Memo: formation energy requirement and candidate selection among crystals that contain iridium

Target: a formation energy of -0.75 eV/atom, within 0.06 eV/atom, among 14 crystals that contain iridium. Each candidate is calculated in turn with SevenNet-l3i5 in SevenNet. Known values of mean atomic mass for all candidates are given in the following table.

| candidate | structure | mean atomic mass (u) |
|---|---|---|
| PtIr3SiGe3 | Pm | 127.2 |
| Pt3IrSi4 | Pm | 111.2 |
| MnAl4NiIr2 | Cmmm | 75.7 |
| NbIr2RuO8 | Cmm2 | 58.9 |
| CaIrS2O | Cmcm | 62.5 |
| CaIrO3 | I4/mcm | 56.1 |
| HfCo3Ir3As4 | Amm2 | 112.0 |
| NbIr | P4/mmm | 142.6 |
| IrRu2 | Immm | 131.5 |
| NiIrSiGe | Pmn2_1 | 87.9 |
| Co4Ir | C2/m | 85.6 |
| MnCoIr | Imma | 102.0 |
| AgPt2Ir | C2/m | 172.6 |
| Co2NiIrSi8 | R3m | 49.5 |

Within crystals that contain iridium, the mean atomic mass and the formation energy have tended to rise together: those with a higher mean atomic mass mostly have a higher formation energy. This informs the choice.

First up is NbIr2RuO8, at -1.28 eV/atom. Too low. Moving to a higher mean atomic mass, the next candidate is MnCoIr (102.0 u), which gives 0.22 eV/atom. The next choice follows a straight line through the last two results, which reaches the target at a mean atomic mass near 74.1 u. Nearest remaining is MnAl4NiIr2 (75.7 u), with -0.72 eV/atom. Target of -0.75 eV/atom met. This crystal is the one the search was after.